# Finding a crystal with the wanted elastic constant C12 among crystals of space group P4/mmm

Which of 12 crystals of space group P4/mmm has an elastic constant C12 of 203 GPa, within 8 GPa? We calculate the elastic constant C12 one candidate at a time with PET-OMAD-S in UPET.

Earlier calculations give the formation energy of each candidate, listed below.

```
candidate,formation energy (eV/atom)
TaW2Mo,-0.0562
Ca6AsPCl6,-2.0581
ZrHfC2,-0.9690
LaAu3,-0.3971
YMo4N5,-0.2046
CaMg2AsN,-0.9144
Ca6SbPCl6,-1.9783
ZrTiC2,-0.8341
Nb2SiN,-0.3078
HfTiC2,-0.9049
Li4BN2Cl,-0.9026
Ca6BiPCl6,-1.9317
```

For crystals of space group P4/mmm, earlier calculations suggest that the formation energy and the elastic constant C12 tend to rise together: a higher formation energy mostly means a higher elastic constant C12. That guides which candidate to try.

The search begins with CaMg2AsN. Its elastic constant C12 is 65 GPa.

That is too low, so a crystal with a higher formation energy is next: TaW2Mo, whose formation energy is -0.0562 eV/atom. It gives 206 GPa.

This crystal meets the requirement, which finishes the search after two runs.